### Screening crystals of space group R-3m that contain oxygen for a target elastic constant C12

This search looks for a crystal with an elastic constant C12 of 28.2 GPa, within 6.0 GPa, among 14 crystals of space group R-3m that contain oxygen. Each candidate is calculated separately with MACE-MPA-0 as implemented in MACE 0.3.16. For each candidate, the formation energy from earlier calculations is given in the following table.

| candidate | formation energy (eV/atom) |
|---|---|
| Zr2HfSiO8 | -3.08 |
| Y4Hf3SnO14 | -3.48 |
| InAg3O2 | -0.29 |
| Li7AgO4 | -1.45 |
| In3AgO2 | -0.46 |
| Mg2ZnCdO4 | -2.03 |
| Ti3Cd2O8 | -2.52 |
| Mg6CdO7 | -2.57 |
| Mg6SnO7 | -2.52 |
| Zr3HfO8 | -3.50 |
| NbSiO4 | -2.08 |
| K2SrC2O6 | -2.18 |
| AuAsO2 | -0.57 |
| MgCd4O5 | -1.46 |

Among crystals of space group R-3m that contain oxygen, a higher formation energy has in earlier results mostly gone with a lower elastic constant C12, and the choice is made accordingly. Starting with Mg2ZnCdO4, the calculated elastic constant C12 is 96.8 GPa. Since the value exceeds the target, the search moves to a higher formation energy and takes AuAsO2 (-0.57 eV/atom). Its result is 60.3 GPa. With the value too high, the next choice is InAg3O2, whose formation energy of -0.29 eV/atom is higher. The calculation gives 27.2 GPa. This meets the target within the tolerance, and the crystal sought is thus identified.